Which pressure brings the mean nearest-neighbour distance of MgCd4O5 (Cm) to 2.057 Å, within 0.003 Å, was established by successive PET-OMAD-S+D3(BJ) calculations with UPET 0.3.1. Only the settings 0, 2.5, 5 and 10 GPa can be examined, as the runs are restricted to these values.

The first calculation, at 0 GPa, gives 2.088 Å. Because pressure usually brings the atoms closer together, a result that is too high points to the side of the range where 5 GPa lies, and the run at that setting gave 2.059 Å. This is close enough to the target of 2.057 Å, and the search ended after two runs.